### The mean nearest-neighbour distance of crystals that contain titanium: a targeted search

We look for a crystal among 12 crystals that contain titanium whose mean nearest-neighbour distance is 1.915 Å, to within 0.030 Å. Each candidate is calculated separately with LDA, using the unnamed plane-wave code. For every candidate, the mean atomic mass is known beforehand. It is given in the following table.

```
candidate    structure  mean atomic mass (u)
BaTiS3        P6_3/mmc                 56.28
HfTi3N4          Pm-3m                 47.26
TiO2          I4_1/amd                 26.62
Ti2SiGe           Pmmm                 49.11
TiNbN2        I4_1/amd                 42.20
Sr2TiTaO6       P4/mmm                 50.01
TiPt3       Cu3Au type                158.28
TiO2              C2/m                 26.62
TiCu           WC type                 55.71
SrTiSnPbO6        Pmm2                 55.74
Ti2NbWO8            Pm                 41.71
TiTaRu2           P2/m                107.74
```

To guide the choice, we rely on a trend seen in earlier results for crystals that contain titanium: where the mean atomic mass is higher, the mean nearest-neighbour distance is mostly larger as well.

We begin with Sr2TiTaO6. Result: 2.122 Å. The value exceeds the target. A candidate with a lower mean atomic mass is TiO2 (I4_1/amd) (26.62 u), and its result is 1.911 Å. This crystal is therefore the one we were looking for, and the search ends after two runs.